We want to find the share of Cl replaced by Br at which the lattice parameter b of BeCl2 (Ibam) reaches 10.2668 Å, within 0.0300 Å. To answer this, we run rev-vdW-DF2 calculations in VASP. Calculations can be run only at the settings 0, 25, 50, 75 and 100 %.

Our starting point is 0 %. There the result is 9.6819 Å.

Since the first run sat at an extreme setting and gave too low a value, only one direction is left to search. The next run used 25 %. It gave 9.9280 Å.

By a linear estimate through the last two runs, the target lies near 59 %. The run at 50 %, the nearest available setting, gives 9.9949 Å.

The last step went the right way but not far enough, so we go further, to 100 %. This gives 10.3316 Å.

With the target between the results at 50 % and 100 %, the next setting is 75 %, which lies between them. There the value is 10.2469 Å.

This value is close enough to the target, so the search is finished.